Which of these 9 crystals that contain tin has a formation energy of -0.4811 eV/atom, within 0.0700 eV/atom? The formation energy is calculated with PBEsol in VASP, one candidate at a time. The table below lists the mean nearest-neighbour distance of each candidate, as found in earlier calculations.

| candidate | structure | mean nearest-neighbour distance (Å) |
|---|---|---|
| AuSn | Cmmm | 2.9852 |
| V5Sn | Cmmm | 2.5270 |
| ZrRuSnPbO6 | Imm2 | 2.0856 |
| YInMoSnS8 | I-4m2 | 2.3586 |
| Ba3Zr3Sn2C2 | P-4m2 | 2.6174 |
| CuAgHgSnSe4 | Aem2 | 2.4870 |
| GeSn3Se2S6 | P1 | 2.3567 |
| Sr3HfSnO7 | I4mm | 2.1664 |
| Ni3Sn2Bi2 | C2/m | 2.6111 |

For crystals that contain tin, earlier results point to a rule: a larger mean nearest-neighbour distance usually means a higher formation energy. That guides the choice of candidates.

Starting with Ba3Zr3Sn2C2, we get -0.0019 eV/atom. The result is above the target, so the next candidate should have a smaller mean nearest-neighbour distance. CuAgHgSnSe4, with 2.4870 Å, comes out at -0.1752 eV/atom. A straight line through the last two results puts the target at a mean nearest-neighbour distance of about 2.2568 Å. Of the crystals left, Sr3HfSnO7 comes nearest (2.1664 Å) and gives -2.9023 eV/atom. Since that is too low, we pick YInMoSnS8, whose mean nearest-neighbour distance is larger at 2.3586 Å. Its result is -0.5883 eV/atom. No match this time. For the target (-0.4811 eV/atom), the results and the selection rule point to a mean nearest-neighbour distance somewhere between 2.3586 Å and 2.4870 Å, and none of the candidates left to try lies there. Closest so far: YInMoSnS8, with -0.5883 eV/atom.